Screening crystals that contain molybdenum for one particular density

Here are 15 crystals that contain molybdenum. We want one whose density comes to 5.163 g/cm³, within 0.300 g/cm³. Candidates are calculated one after another with PET-MAD-S 1.6 in UPET.

Each candidate comes with a known mean atomic mass:

| candidate | structure | mean atomic mass (u) |
|---|---|---|
| Mo5Ge3 | I4/mcm | 87.2 |
| Ti3Al2Mo3C4 | P-3m1 | 44.5 |
| Ca2WMoO8 | I-4 | 40.7 |
| Nb3CrMoN5 | P3m1 | 49.7 |
| TiPtMo2 | P4_2/mmc | 108.7 |
| WMoN | I4_1md | 97.9 |
| Ti2IrMoSi4 | Pm | 62.0 |
| Ni2Mo | Immm | 71.1 |
| ReMoO6 | P2_1/m | 47.3 |
| Nb2Mo2CO3 | P3m1 | 54.7 |
| NbMo3N4 | P2/m | 54.6 |
| TaMo2N3 | P-3m1 | 69.1 |
| TaWMoP3 | Amm2 | 92.3 |
| W4Mo3 | Fmm2 | 146.2 |
| Hf2TiMoN2 | Amm2 | 88.1 |

In earlier results for crystals that contain molybdenum, those with a higher mean atomic mass mostly had a higher density. This rule shapes which candidate comes next. The first calculation is for TaMo2N3. It yields 11.171 g/cm³. This is above the target. A candidate with a lower mean atomic mass should help, and Ca2WMoO8 has one, at 40.7 u. Its result is 5.190 g/cm³. With 5.190 g/cm³, Ca2WMoO8 is the crystal we were looking for. It took two runs to find it.